The question here is which of 9 crystals of space group Amm2 has a mean nearest-neighbour distance of 2.041 Å, to within 0.040 Å. I calculated the mean nearest-neighbour distance of the candidates one after another with PBE, using Quantum ESPRESSO 7.5. The mean atomic mass of each candidate is already known and is listed in the table below.

```
candidate  mean atomic mass (u)
Hf3VCN3                      80
Zr3HfC3N                     63
MgV2SnO8                     31
KLaTi2O6                     37
Nb5MoN6                      54
BaSrPb2                     160
Ta3CN2                       97
BaTiO3                       47
CsPbCl3                      89
```

Within crystals of space group Amm2, earlier calculations show that the mean nearest-neighbour distance mostly rises together with the mean atomic mass, such that a higher mean atomic mass means a larger mean nearest-neighbour distance. The search followed this trend.

My first calculation was for Ta3CN2, giving 2.101 Å.

The value exceeds the target. I therefore chose a candidate with a lower mean atomic mass, namely CsPbCl3 (89 u), and obtained 3.035 Å.

For CsPbCl3 the value moved away from the target rather than toward it. The mean atomic mass therefore does not account for everything, but I kept using it as a guide. With the result too high, I selected MgV2SnO8, which has a lower mean atomic mass of 31 u. It yielded 1.859 Å.

A linear estimate from the last two results places the target near a mean atomic mass of 40 u. The nearest remaining candidate is KLaTi2O6, with 37 u, which gave 2.068 Å.

This matches the target of 2.041 Å within the tolerance, so the search ended here after four runs.